# Tuning the uniaxial stress of Ga (Cmce) by strain along [010] under uniaxial stress

At which strain along [010] under uniaxial stress does the uniaxial stress of Ga (Cmce) reach 1.3 GPa, within 0.1 GPa? We answer this with PET-OMat-S calculations in UPET. Only the settings -2, -1, +1 and +2 % are available for runs.

The first run, at +1 %, gives 0.7 GPa. It is known that more stretching needs more tensile stress. The value so far is too low, so the next run uses +2 %, with a result of 1.4 GPa. The value is close enough to the target, so the search ends after two runs.